We searched for the share of Ca replaced by Mg that brought the volume per atom of Ca4LiB3N6 (Im-3m) to 11.526 Å³, within 0.100 Å³, using PET-OMat-S calculations in UPET. Runs could be carried out only at 0, 25, 50, 75 and 100 %.

Starting at 25 %, the calculation returned 12.255 Å³. This came out too high, but one run alone did not show the direction, so a second run followed at 75 %, giving 10.859 Å³.

A linear estimate from the last two runs put the target at about 51 %, so we ran at 50 %, the closest setting available. It gave 11.518 Å³. This was close enough to the target, and we stopped the search at that point.